## Searching crystals of space group Cm for a chosen band gap

Using VASP with r2SCAN+D4, the band gap is calculated for one candidate at a time, to find which of 15 crystals of space group Cm has a value of 0.7 eV, within 0.1 eV. For the relaxation of the crystal structures, r2SCAN was used, a different method from the one behind these values.

Each candidate's mean atomic mass is known in advance and appears in the table below.

| candidate | mean atomic mass (u) |
|---|---|
| In3SbAs2 | 103 |
| Cd5Te3Se2 | 110 |
| Ga2In4As3P3 | 76 |
| Al3SbAs2 | 59 |
| Zn2SeS | 60 |
| ZnCd3S4 | 66 |
| Hg2SeS | 128 |
| Mg5Te3Se2 | 66 |
| Zn3CdTeSeS2 | 72 |
| AlGaIn8Sb10 | 112 |
| Al4GaB3P8 | 29 |
| Hg5Te3Se2 | 154 |
| MgCu2SiSe3S | 56 |
| Zn2CdHg3Te3S3 | 110 |
| Al4GaB3As8 | 51 |

Earlier results for crystals of space group Cm show that those with a higher mean atomic mass mostly have a lower value of the band gap. This was used to guide the choice of candidates.

For the first candidate, Al4GaB3P8, the calculated band gap is 1.1 eV. Since the result is above the target, a crystal with a higher mean atomic mass is chosen next. This is Al4GaB3As8, whose mean atomic mass is 51 u, and it gives 0.8 eV. This result is close enough to the target of 0.7 eV, so the search ends with this crystal after two runs.